Among 11 crystals that contain phosphorus, we want the one whose density lies within 0.1 g/cm³ of 4.4 g/cm³. We calculate the density for one candidate at a time with PBE, using VASP 6.6.1.

The mean atomic mass is already known for every candidate and is listed below.

| candidate | structure | mean atomic mass (u) |
|---|---|---|
| BP | R-3m | 21 |
| ZnGeP2 | I-42d | 50 |
| MgVAsP | P-3m1 | 45 |
| Ga4Sb2AsP | P-42m | 79 |
| Ga3Sb2P | I4/mmm | 81 |
| Ta2Nb2As3P | P1 | 100 |
| SrPd2AsP | I4mm | 81 |
| Al3In2As3P2 | Cm | 60 |
| In4BiAsP2 | R3m | 101 |
| In4SbAsP2 | P-4m2 | 90 |
| AlGaIn2As2P2 | Pm | 67 |

In earlier results for crystals that contain phosphorus, candidates with a higher mean atomic mass mostly showed a higher density. That trend guides the selection here.

1. First up is Ga3Sb2P, with a calculated density of 6.0 g/cm³.
2. Since the value is too high, the next choice is Al3In2As3P2, whose mean atomic mass of 60 u is lower. It yields 4.0 g/cm³.
3. A straight line through the last two results suggests a mean atomic mass near 64 u. AlGaIn2As2P2, at 67 u, is the nearest remaining candidate and yields 4.5 g/cm³.

This crystal falls within the tolerance of the target, so the search ends with it.